The task is to find the thickness of a film with (001) faces at which TiO2 (Pnma) has a mean nearest-neighbour distance of 1.8344 Å, within 0.0009 Å, using PBEsol calculations in VASP 6.6.1. Here the choice is restricted: a run can be set up at 4.5, 9, 13.5 and 18.1 Å, but nowhere else.

The first run, at 9 Å, gives 1.8394 Å. With the value too high and no direction yet known, the next calculation goes to 18.1 Å. It returns 1.8315 Å.

Since 9 Å and 18.1 Å bracket the target, 13.5 Å, which lies between them, comes next. The result is 1.8339 Å. That is within the tolerance, so the search ends after three runs.